The aim is to find the pressure at which the maximum atomic spin moment of Mn2BiCl (P-6m2) reaches 4.32 μB, to within 0.02 μB. This is determined from calculations with PBEsol+U in Quantum ESPRESSO. Before these calculations, the structures had been relaxed using PBE. Results can only be obtained for 0, 1.5, 3 and 6 GPa.

The first run, at 0 GPa, gives 4.41 μB.

With the first result too high at an end of the range, only one side of the settings was left to try. Setting 1.5 GPa came next and yielded 4.36 μB.

On a linear estimate from the two latest runs, the target lies near 2.7 GPa. The nearest setting is 3 GPa, giving 4.31 μB.

This lies within the tolerance, so the search ends here.

The table below gives every run, in chronological order.

```
pressure (GPa)  max. spin moment of an atom (μB)
0                                           4.41
1.5                                         4.36
3                                           4.31
```